Goal: among 8 sheets that contain tellurium, find one whose effective electron mass is 0.29 mₑ within 0.01 mₑ. Method: r2SCAN+D3(BJ) calculations in VASP 6.6.1, one candidate after another.

Before choosing, we collect what is already known. Earlier calculations provide the band gap for each candidate:

| candidate | form | band gap (eV) |
|---|---|---|
| Mo2TeSe2S | 2 layers | 1.3 |
| InSiTe3 | 2 layers | 0.9 |
| Sb4Te4SeS | single layer | 1.0 |
| AsPTe3 | 2 layers | 0.5 |
| BiSb5Te9 | 2 layers | 0.7 |
| BiSb5Te7Se2 | single layer | 0.8 |
| Bi3SbTe3Se3 | 2 layers | 0.7 |
| WMoTe2S2 | 3 layers | 1.1 |

The choice is guided by earlier results for sheets that contain tellurium. In these, the crystals with a larger band gap mostly also have a larger effective electron mass.

We start with BiSb5Te9, which gives 0.10 mₑ. The value is short of the target, so a crystal with a larger band gap comes next. For InSiTe3, with 0.9 eV, the result is 0.29 mₑ. This matches the target of 0.29 mₑ within the tolerance, so this crystal is the one we are looking for.